**Screening crystals that contain lead for a chosen value of longitudinal speed of sound**

Among 12 crystals that contain lead, we look for one whose longitudinal speed of sound is 6.5 km/s, allowing 0.1 km/s. Each candidate's longitudinal speed of sound is calculated in turn using MACE-MPA-0 in MACE. What we know beforehand is the mean atomic mass of every candidate, listed here:

| candidate | structure | mean atomic mass (u) |
|---|---|---|
| Ti2SnPb3O9 | Cm | 65.3 |
| Nb3SnPb2O9 | P4/mmm | 63.7 |
| Ge4SnPb3 | P-43m | 128.9 |
| Zr7Pb2O16 | R-3 | 52.4 |
| CdPbS2 | P4/mmm | 95.9 |
| Ba2TiPbO6 | Amm2 | 62.6 |
| SrSn2PbO6 | Fm-3m | 62.8 |
| Pb3SeS2 | P-3m1 | 127.4 |
| ZrTiPb2O6 | Pmm2 | 64.9 |
| SiSn2Pb7 | R3m | 171.6 |
| ZnPbBi2O6 | R3 | 78.7 |
| HfRuPb2O6 | Fm-3m | 79.0 |

Earlier results for crystals that contain lead show that those with a higher mean atomic mass mostly have a lower longitudinal speed of sound, and we use this to guide the choice of the next candidate.

We start with Ti2SnPb3O9 and obtain a longitudinal speed of sound of 4.2 km/s. The result is too low, so we pick Zr7Pb2O16, which has a lower mean atomic mass of 52.4 u. Its calculation gives 6.5 km/s. This crystal satisfies the target of 6.5 km/s, which ends the search.